The aim was to find the biaxial strain in the (100) plane that brings the mean nearest-neighbour distance of Si3Ge (P-4m2) to 2.411 Å, within 0.002 Å. The calculations used PBE in CP2K. The calculations are limited to 0, +1.2, +2.4 and +3.6 %.

The first run, at 0 %, gave 2.387 Å. So far the result is too low. It is known that stretching a crystal usually moves its atoms apart. The search therefore moves to +2.4 %. There the value is 2.410 Å. This meets the tolerance. In total, the search required two runs.